This search concerned the biaxial strain in the (001) plane needed for Hf4Co4Ge7 (I4/mmm) to reach a mean nearest-neighbour distance of 2.524 Å, within 0.002 Å. The mean nearest-neighbour distance was calculated with PET-OMat-S, using UPET 0.3.1. Runs were possible at -1, -0.5, 0, +0.5 and +1 % and at no intermediate or further settings.

Starting at +1 %, the first result was 2.548 Å. At this stage the result was too high. It is known that stretching a crystal usually moves its atoms apart, so the search moved to 0 %. There the value was 2.532 Å. A straight line through the last two runs reached the target at about -0.50 %. The nearest available setting was -0.5 %, which gave 2.524 Å. Since this fell within the tolerance, the search stopped after three runs.